### Search over biaxial strain in its plane for a chosen ionisation energy of PbIF (single layer)

The question is which biaxial strain in its plane brings the ionisation energy of PbIF (single layer) to 6.628 eV, within 0.008 eV. Each run uses PBE in VASP. The search is limited to runs at -1.5, -0.75, 0, +0.75 and +1.5 %.

Run one: 0 %, with 6.556 eV.

That is too low, and one run does not show which way to go. A second run at +0.75 % gives 6.591 eV.

A straight line through the last two runs reaches the target at about +1.54 %. The nearest available setting, +1.5 %, gives 6.624 eV.

That is close enough to 6.628 eV, within tolerance, so no further run is made.